# Biaxial strain in the (110) plane as a control parameter for the minimum direct gap of LiZnN (half-Heusler)

The biaxial strain in the (110) plane at which the minimum direct gap of LiZnN (half-Heusler) reaches 0.734 eV, within 0.007 eV, was determined from PBE calculations performed with FLEUR. All calculations were performed on geometries previously relaxed with PBEsol. The search is limited to the values -0.8, 0, +0.8 and +1.6 %, at which calculations can be performed.

A value of 0.714 eV resulted from the initial run at 0 %. The value was too low. To establish the direction of the change, a further run was carried out at +1.6 %, which gave 0.558 eV.

The last step went in the wrong direction, so -0.8 %, on the other side, was tried next. It gave 0.750 eV. The target of 0.734 eV falls between the results obtained with -0.8 % and 0 %, which are neighbouring settings, yet neither result lies within the tolerance. The nearer value, 0.750 eV, corresponds to -0.8 %. An estimate of approximately -0.44 % is obtained by linear interpolation.

A complete list of the runs, given in the order of execution, is provided in the table below.

```
strain (%)  minimum direct gap (eV)
0                             0.714
1.6                           0.558
-0.8                          0.750
```